For Mn2SeO (R-3m), the pressure is sought at which the maximum atomic spin moment equals 3.15 μB within a tolerance of 0.02 μB. The calculations are done with PBEsol in Quantum ESPRESSO. Only the settings 0, 5, 10 and 15 GPa are available for the runs.

Starting at 0 GPa, the calculation gives 3.51 μB.

The first run, at the extreme setting, gave a value that was too high, which leaves only one direction open. The run at 10 GPa comes next and yields 3.28 μB.

A linear estimate from the last two results places the target at about 15.7 GPa. The closest setting available, 15 GPa, gives 3.15 μB.

This is within the tolerance, and the search ends here.